Searching crystals of space group Amm2 for one with a wanted maximum zone-centre phonon frequency without LO shift

You wanted to know which of the 12 crystals of space group Amm2 has a maximum zone-centre phonon frequency without LO shift of 177 cm⁻¹, within 10 cm⁻¹. Since the maximum zone-centre phonon frequency without LO shift has to be calculated for one candidate at a time, I ran them one after another with PET-OMat-S in UPET 0.3.1.

From earlier calculations, the volume per atom of each candidate is already known, as the table below shows.

```
candidate    volume per atom (Å³)
GaIn3Sb4                   34.940
TaWMo2P4                   14.887
TiTaCo12W2                 11.648
NbWSi2Ge2                  15.091
FeCoB                       8.868
LaNbCoAu                   21.236
W3MoSi7Ge                  13.864
Au4GePbP4                  20.948
TaNbN2                     11.033
MgZnCd2Se4                 27.492
Ge3Pb4C                    29.727
Ga3InSb2As2                28.416
```

In earlier results for crystals of space group Amm2, the ones with a larger volume per atom mostly have a lower maximum zone-centre phonon frequency without LO shift, so I picked candidates with that in mind.

I started with NbWSi2Ge2, whose maximum zone-centre phonon frequency without LO shift came out at 315 cm⁻¹. To bring the value down, the next candidate needed a larger volume per atom, so I took LaNbCoAu (21.236 Å³), which gave 178 cm⁻¹. That makes this crystal the one being looked for, and the search stops here.